This example shows how to search for the biaxial strain in the (110) plane that brings the volume per atom of VBi2AsO8 (I-4) to 13.4 Å³, within 0.1 Å³. Each run is a PBE calculation in VASP. Only the following settings are available for the runs: -0.8, 0, +0.8 and +1.6 %.

We begin at 0 %, which gives 13.1 Å³. So far the value is too low. Since stretching a crystal usually gives it more volume, the next setting to try is +1.6 %, which gives 13.4 Å³. This is within the tolerance, so the search ends here.